Calculations with MEAM in LAMMPS were used to find the strain along [0001] under uniaxial stress at which NiPt (WC type) has a mean nearest-neighbour distance of 2.631 Å, within 0.001 Å. The accessible settings are restricted to 0, +1.2, +2.4 and +3.6 %.

The initial run at 0 % resulted in 2.654 Å. The search began at an extreme setting. That run gave a value above the target. All remaining candidates therefore lie on one side. The next run, at +1.2 %, gives 2.646 Å. The last two runs define a straight line that meets the target at roughly +3.5 %. The nearest setting we could use was +3.6 %, and it gave 2.631 Å. This meets the tolerance. In total, the search required three runs.